At which pressure does the lattice parameter c of CdAs2 (I4_122) come to 4.659 Å, within 0.001 Å? I answered this with PET-OMAD-S calculations in UPET 0.3.1. The available settings are 0, 1.5, 3 and 4.5 GPa. No runs are possible between or beyond these values.

The first run, at 4.5 GPa, gave 4.633 Å. At this point the result was too low. It is known that pressure usually shortens the lattice parameters, and that told me which side to search on. The next setting was 3 GPa, with a result of 4.638 Å.

The last step went the right way but not far enough, so I went on to 0 GPa. It gave 4.659 Å. Since this lies within the tolerance, no further runs were needed. The search took three runs in total.

I collect all the runs from this section in the following table, in the order in which they were made.

| pressure (GPa) | c (Å) |
|---|---|
| 4.5 | 4.633 |
| 3 | 4.638 |
| 0 | 4.659 |